Selection by density among crystals of four elements

From a set of 10 crystals of four elements, a crystal with a density of 5.3 g/cm³, within 0.1 g/cm³, is to be found by successive PET-OMAD-S calculations with UPET.

The mean atomic mass of each candidate, known beforehand, is listed below.

| candidate | structure | mean atomic mass (u) |
|---|---|---|
| Si3Ge2PbC2 | Cm | 58 |
| MgCdGe2O6 | R3 | 38 |
| In3B3As2P4 | Cm | 54 |
| Al3Ga2AsN4 | R3m | 35 |
| Al2Ga3Sb4As | R3m | 83 |
| Sc2NiPdSb2 | P-4m2 | 83 |
| CdHgAsBr | R3m | 117 |
| Mg3Sb2As2P2 | Cmm2 | 59 |
| LiYAgP2 | Pmmm | 53 |
| Zn2PbSe2S | P-3m1 | 88 |

Among crystals of four elements, a higher density has mostly been found together with a higher mean atomic mass in earlier work. The selection is guided accordingly. A value of 5.8 g/cm³ is obtained for Si3Ge2PbC2, the first candidate. The value exceeds the target, so a candidate with a lower mean atomic mass is chosen. For LiYAgP2 (53 u), 5.3 g/cm³ is obtained. LiYAgP2 gives 5.3 g/cm³ and thus meets the target, so no further candidates are calculated after two runs.